For LaCO (C2/m), the volume per atom is to be brought to 19.1 Å³, within 0.2 Å³, by choice of share of O replaced by S. Each run is a calculation with MACE-MPA-0+D3(BJ) in MACE. Only the following settings are available for calculation: 0, 25, 50 and 75 %.

At 50 %, the first run yields 20.4 Å³. The value lies above the target. With only one run, the direction is unknown, so 75 % is tried next. It yields 21.0 Å³. The value moved away from the target. Turning to the other side, to 25 %, gives 19.0 Å³. The deviation from the target 19.1 Å³ is within the tolerance. The search ends here.